Question: what share of P replaced by Sb gives Ga5AsP4 (Cm) a mean nearest-neighbour distance of 2.53 Å, within 0.01 Å? Runs at several settings with PBEsol in the unnamed code answer it. Only the following settings can be run: 0, 12.5, 50, 87.5 and 100 %.

Run 1 is at 50 %. It gives 2.44 Å. That is lower than wanted, but from one run the direction is unclear. A run at 12.5 % gives 2.37 Å. A linear estimate through the two latest runs points to about 98 %. Taking the nearest setting, 100 %, we obtain 2.58 Å. A straight line through the last two runs reaches the target at about 79 %. The nearest available setting is 87.5 %, which gives 2.53 Å. That is close enough to the target 2.53 Å, and the search ends after four runs.

Below is the full list of runs, in the same order as they were made.

```
share replaced (%)  mean nearest-neighbour distance (Å)
50                                                 2.44
12.5                                               2.37
100                                                2.58
87.5                                               2.53
```